**Searching among crystals of space group R3m for a target formation energy**

The question here is which of 11 crystals of space group R3m has a formation energy of −0.121 eV/atom, within 0.030 eV/atom. The formation energy is calculated for one candidate at a time with PBE+D3(BJ) in Quantum ESPRESSO 7.5. Values of the volume per atom, known from earlier calculations, are collected below for all candidates.

| candidate | volume per atom (Å³) |
|---|---|
| Al2TeSe2 | 22.7 |
| LiPO3 | 15.6 |
| GePbP2 | 27.0 |
| Al2B2PN3 | 9.6 |
| BiSbTe3 | 32.4 |
| SbAsTe2Se | 27.4 |
| Al2PBr | 25.6 |
| GePbAs2 | 30.1 |
| HgPbSe2 | 31.9 |
| InTe | 35.0 |
| Ga4TeSe2S | 24.9 |

The choice of the next candidate draws on earlier results for crystals of space group R3m: there, a larger volume per atom mostly accompanies a higher formation energy.

First, Al2TeSe2 is calculated, giving a formation energy of −0.597 eV/atom. With the value too low, GePbAs2 follows, having a larger volume per atom of 30.1 Å³. It gives 0.163 eV/atom. According to a linear estimate from the last two results, the target lies at a volume per atom of about 27.3 Å³. Among those left, SbAsTe2Se is nearest (27.4 Å³) and gives −0.119 eV/atom. Since the result is close enough to the target of −0.121 eV/atom, this is the crystal sought, found after three runs.